**Finding the biaxial strain in the (11-20) plane that sets the minimum direct gap of AlP (wurtzite)**

The goal is a minimum direct gap of 3.129 eV for AlP (wurtzite), within 0.020 eV. We vary the biaxial strain in the (11-20) plane and calculate with G0W0@LDA in ABINIT. We used structures relaxed with r2SCAN. Calculations are available only at -3.6, -2.4, -1.2 and 0 %.

Run one uses 0 % and gives 3.225 eV. The search began at an end of the available settings. That result exceeds the target. The next candidate is −1.2 %, on the only side left. It yields 3.130 eV. This is within the tolerance of the target, so the search stops.